To identify the biaxial strain in the (100) plane giving a strain normal to the plane of 1.82 % (tolerance 0.20 %) for NaTi2BiO6 (C2/m), we performed CHGNet 0.3.0 calculations in the chgnet package at several settings. Runs are available at -2, -1, +1 and +2 % and at no other settings.

At +1 %, the calculated value is -0.99 %. Because a crystal that is stretched in a plane usually gets thinner across it, a result that is too low points towards -2 %. The calculation at that setting gives 1.81 %. As this falls within the tolerance, the search stops, having taken two runs in total.